We determine the biaxial strain in the (11-20) plane at which the strain normal to the plane of MoSiGe (P3_212) reaches -0.36 % to within 0.08 %, using r2SCAN calculations in VASP 6.6.1. No settings other than -1.5, -0.75, +0.75 and +1.5 % were included in the calculations.

An initial run at -1.5 % yields 0.80 %.

The present value is too high. Because a crystal that is stretched in a plane usually gets thinner across it, the appropriate next setting is +0.75 %, and this yields -0.38 %.

Agreement with -0.36 % is thus achieved within the tolerance, concluding the search after two runs.

Interpolation between runs places the exact target of -0.36 % at approximately +0.712 %.